## Worked solution: matching the volume per atom of PdTe2 (CdI2 type) by choice of pressure

Here I determine the pressure at which PdTe2 (CdI2 type) reaches a volume per atom of 24.28 Å³, within 0.10 Å³, by calculation with r2SCAN in GPAW. The settings available to me are 0, 1.5, 3 and 6 GPa, and nothing in between.

Starting at 0 GPa, I get 24.87 Å³. 1.5 GPa is the next setting I try, because the value is too high and pressure lowers the volume per atom. It yields 24.23 Å³. This is within the tolerance, so the search ends here after two runs.